The task is to pick, from 12 crystals of space group Fm-3m, one with a density of 6.0 g/cm³, allowing 0.4 g/cm³ either way. The density of each candidate is calculated with PBE in VASP 6.6.1, one at a time.

For each candidate we already know the mean atomic mass, as the following table shows.

```
candidate  mean atomic mass (u)
Ga2H3                        28
Nb3C                         73
Ta3Cu                       152
CoSn3                       104
HgF6                         45
K3TaH6                       30
Co3As                        63
MoBi3                       181
MoBr3                        84
YF7                          28
BeB12                        11
NaS6                         31
```

To choose among the candidates, we relied on a trend seen in earlier results for crystals of space group Fm-3m: a higher mean atomic mass mostly goes with a higher density.

The calculation for K3TaH6, the first candidate, gives 2.9 g/cm³. The result is below the target. Following the rule of thumb, we turn to a higher mean atomic mass and try Nb3C (73 u), which gives 8.1 g/cm³. Drawing a straight line through the last two results, we expect the target near a mean atomic mass of 56 u. The closest remaining candidate is Co3As (63 u), which yields 8.9 g/cm³. The result for Co3As does not fit the rule of thumb, since it lies further from the target than before. More than the mean atomic mass must play a part, so we keep searching. Since we are above the target, we look for a lower mean atomic mass. For NaS6 it is 31 u, and the result is 2.8 g/cm³. From a linear estimate based on the last two results, a mean atomic mass of about 48 u should reach the target. The best match left is HgF6, at 45 u, which gives 5.9 g/cm³. This is the crystal we were looking for, so the search ends here after five runs.